We have 12 crystals that contain oxygen and want the one with a Debye temperature of 378 K, allowing 10 K. The Debye temperature is calculated with SevenNet-0 in SevenNet for one candidate at a time. The table below lists the mean nearest-neighbour distance for each candidate, taken from earlier calculations.

| candidate | mean nearest-neighbour distance (Å) |
|---|---|
| NaLaHf2O6 (P4/mmm) | 2.21 |
| TiO2 (I4_1/amd) | 1.95 |
| Ga6BiPO14 (R3m) | 1.83 |
| AlInO3 (R32) | 1.99 |
| AlInCu2O4 (P-3m1) | 1.92 |
| Ca2TaSnO6 (P4/mmm) | 2.19 |
| Ba2Br2O (Cmmm) | 2.97 |
| NaBiO2 (R-3m) | 2.47 |
| HfGeO4 (Cmmm) | 1.95 |
| Li4Ag4S3O (Imm2) | 2.23 |
| GaInBi2O6 (P-6m2) | 2.12 |
| HfTiPb2O6 (Fm-3m) | 2.17 |

Earlier results for crystals that contain oxygen show that those with a larger mean nearest-neighbour distance mostly have a lower Debye temperature. We use this to guide the choice.

First we calculate Li4Ag4S3O and obtain 181 K.

That is too low, so the next candidate should have a smaller mean nearest-neighbour distance: Ga6BiPO14, with 1.83 Å. It gives 395 K.

The last two results, joined by a straight line, point to a mean nearest-neighbour distance of about 1.86 Å. Among those left, AlInCu2O4 is closest at 1.92 Å. It gives 375 K.

We are within the tolerance now, so the search stops here with this crystal after three runs.